Which of 10 crystals of space group Imm2 has a minimum optical phonon frequency of 153.0 cm⁻¹, to within 5.0 cm⁻¹? To find out, the minimum optical phonon frequency is calculated for one candidate at a time with PBEsol in the unnamed code. For each candidate, the bulk modulus has already been calculated. Those values are as follows.

| candidate | bulk modulus (GPa) |
|---|---|
| Ga3As2P | 74.2 |
| In5SbAs4 | 52.4 |
| TaNbN2 | 349.6 |
| TiWO4 | 87.8 |
| AlGa2N3 | 192.6 |
| AlGa2Sb2As | 57.8 |
| SrHf2PbO6 | 165.2 |
| HfTaMoC3 | 314.5 |
| Ga5SbAs4 | 64.4 |
| Ga3SbAsP | 66.5 |

Previous results for crystals of space group Imm2 suggest a useful rule: where the bulk modulus is higher, the minimum optical phonon frequency is mostly higher too. The search makes use of this. For SrHf2PbO6, the first crystal calculated, the minimum optical phonon frequency is 38.8 cm⁻¹. The result falls short, pointing to a crystal with a higher bulk modulus. We take TaNbN2, at 349.6 GPa, and obtain 195.8 cm⁻¹. A straight line through the last two results puts the target at a bulk modulus of about 299.3 GPa. The nearest of the remaining candidates is HfTaMoC3, at 314.5 GPa, and it gives 111.8 cm⁻¹. That brings the search to a close, empty-handed. Both the rule used to pick candidates and the results in hand indicate that the crystal sought would have a bulk modulus in the range from 314.5 GPa to 349.6 GPa. There is, though, no candidate yet to be tried within that range. Across all three runs, the nearest figure was 111.8 cm⁻¹, for HfTaMoC3.